**Target mean nearest-neighbour distance within crystals that contain scandium**

Among 13 crystals that contain scandium, one with a mean nearest-neighbour distance of 2.26 Å within 0.03 Å is sought. PBE calculations in VASP, one candidate at a time.

Each candidate with its mean atomic mass, known beforehand:

```
candidate       structure  mean atomic mass (u)
ScGaN2             P4/mmm                  35.7
Y4MgScIr2            R-3m                 101.2
ScGe2Bi3Te4Se4       Pmm2                 117.4
YScO3                 R3c                  36.4
ScFe2RuO6              R3                  35.4
YSc2AlGaInN6           C2                  39.5
ScInN2             P4/nmm                  46.9
YScAl2N4             P3m1                  30.5
Sc3PbC              Pm-3m                  70.8
Sc3In2N5             Immm                  43.5
KScSn2O6             Pmm2                  41.7
GdSc3O6                Cm                  38.8
Sc2Ga3InN6           Amm2                  41.5
```

Earlier results for crystals that contain scandium show that a higher mean atomic mass mostly goes with a larger mean nearest-neighbour distance. This guides the choice of candidates. For KScSn2O6, the first candidate, mean nearest-neighbour distance is 2.10 Å. Below the target, so a higher mean atomic mass is tried next. ScInN2, at 46.9 u, gives 2.25 Å. Done after two runs: ScInN2 reaches 2.25 Å.